The runs below search 14 films that contain bismuth for one whose work function is 3.1 eV, allowing 0.1 eV either way. Each run covers one candidate and uses PBEsol in VASP.

Listed below is the mean nearest-neighbour distance for each candidate, known from calculations carried out earlier.

| candidate | crystal structure | film | mean nearest-neighbour distance (Å) |
|---|---|---|---|
| Bi3SbTe3Se3(010) | Cm | 6.3 Å | 2.7637 |
| AuSnBi(11-20) | P3m1 | 8.4 Å | 2.7815 |
| SnBi(100) | I-4m2 | 15.5 Å | 3.1202 |
| FeBiI(100) | Pmn2_1 | 5.6 Å | 2.5160 |
| Ga5Bi2Sb3(100) | – | 14 Å, Bi at the surface | 2.8215 |
| Ni3Sn2Bi2(001) | C2/m | 5.2 Å | 2.5447 |
| AgBiS2(11-20) | R-3m | 6.0 Å | 2.6351 |
| YBi(001) | rock salt | 15.6 Å | 3.0774 |
| ZnInNiBi(11-20) | P3m1 | 4.3 Å | 2.5100 |
| Y2CoAgBi2(11-20) | R3m | 7.0 Å | 2.7021 |
| NaBi(110) | – | 14 Å, Na at the surface | 3.2652 |
| Mg4GaBi(11-20) | R-3m | 7.0 Å | 2.7394 |
| La2BiSb(11-20) | R-3m | 6.9 Å | 3.1951 |
| CaBi2(001) | Cmcm | 6.8 Å | 3.2419 |

Among films that contain bismuth, earlier results suggest that the work function mostly falls as the mean nearest-neighbour distance rises. The search uses this to choose the next candidate.

The first candidate is La2BiSb(11-20), and its work function comes out as 3.5 eV. That is above the target. The next candidate therefore has a larger mean nearest-neighbour distance: NaBi(110), at 3.2652 Å, which gives 3.1 eV. This crystal fits the search, and no further candidates are needed.